This entry seeks the pressure at which Ba3WS6 (Fm-3m) has a lattice parameter a of 10.392 Å. A deviation of 0.020 Å is accepted. The runs use PBE in ABINIT 10.8.3. Only the settings 0, 1.5, 3, 4.5 and 6 GPa are available for runs.

The first run, at 0 GPa, gives 10.544 Å. The result up to now is too high. The relevant fact is that pressure usually shortens the lattice parameters. This points toward 3 GPa. At 3 GPa the value is 10.354 Å. The results at 0 GPa and 3 GPa bracket the target. A run at 1.5 GPa lies between them. Its value is 10.443 Å. The results for 1.5 GPa and 3 GPa straddle 10.392 Å. The two settings are neighbours, so no setting lies between them. Neither result is close enough. The closest setting is 3 GPa, with a value of 10.354 Å. The target would be reached at about 2.4 GPa on a straight line.